For AlIn2Sb3 (P3m1), where does the density hit 5.463 g/cm³, to within 0.005 g/cm³, as we vary the strain along [11-20] under uniaxial stress? We find out with LDA in GPAW. Now, runs can be done at -2, -1, 0, +1 and +2 %, but not at any other setting.

Beginning at 0 %, the result is 5.472 g/cm³. The value so far is too high, and since stretching a crystal usually lowers its density, the next setting to try is +2 %, which gives 5.425 g/cm³. The target is somewhere between 0 % and +2 %. We pick +1 %, which lies between them, and that gives 5.448 g/cm³. Here the search ends without a setting that works. The target of 5.463 g/cm³ lies between the results for 0 % and +1 %, which are neighbours among the available settings, but neither result is within the tolerance. The closer of the two is 0 %, with 5.472 g/cm³, and a straight line between the two results would reach the target at about +0.4 %.